**Finding the pressure that gives MgO (rock salt) a target mean nearest-neighbour distance**

Using PBE as run in Quantum ESPRESSO, calculations are performed for MgO (rock salt) at several values of the pressure until its mean nearest-neighbour distance lies within 0.0010 Å of 2.1022 Å. Runs can be carried out only at 0, 1.5, 3 and 6 GPa, so the answer has to be found among these settings.

The search begins at 3 GPa, where the result is 2.1142 Å.

So far the value is too high. Since pressure usually brings the atoms closer together, the next setting should lie on the side that corrects this, and 6 GPa was chosen. It gave 2.1017 Å.

This run, at 6 GPa, reaches the target with 2.1017 Å, and the search concludes after two runs.